The question here is which of 12 crystals that contain gallium has an elastic constant C33 of 143.11 GPa, to within 8.00 GPa. We calculate the elastic constant C33 for one candidate at a time with PET-OMAD-S in UPET.

Earlier calculations provide the formation energy for every candidate, shown here.

| candidate | structure | formation energy (eV/atom) |
|---|---|---|
| YAl3Ga2N6 | P3m1 | -1.103 |
| Ga2HgTe4 | I-4 | -0.260 |
| Al3Ga2Sb4As | R3m | -0.162 |
| AlGa5Bi6 | P3m1 | 0.071 |
| AlGa7Sb8 | P3m1 | -0.120 |
| Ti3GaC2 | P6_3/mmc | -0.891 |
| GaInAs2 | R3m | -0.228 |
| Ti3V3GaGe | R3 | -0.319 |
| AlGa3SbP3 | R3m | -0.311 |
| Ga2BP3 | P3m1 | -0.205 |
| MgGa3Pt | I4mm | -0.440 |
| Al4Ga2As3N3 | P3m1 | -0.404 |

Earlier results for crystals that contain gallium show that those with a higher formation energy mostly have a lower elastic constant C33, which guides the choice.

The search begins with Ga2HgTe4, giving 48.35 GPa. The result is too low. Choosing a lower formation energy, we take MgGa3Pt, whose formation energy is -0.440 eV/atom, and get 200.84 GPa. From a straight line through the last two results, the formation energy we want is about -0.372 eV/atom. The nearest remaining candidate is Al4Ga2As3N3 (-0.404 eV/atom), giving 203.07 GPa. With Al4Ga2As3N3, the result moves further from the target rather than closer, so the formation energy alone cannot guide the search. We keep going. Since the value is too high, a crystal with a higher formation energy comes next. That is AlGa3SbP3, at -0.311 eV/atom, and it yields 138.87 GPa. This is the crystal we were looking for, so the search ends here.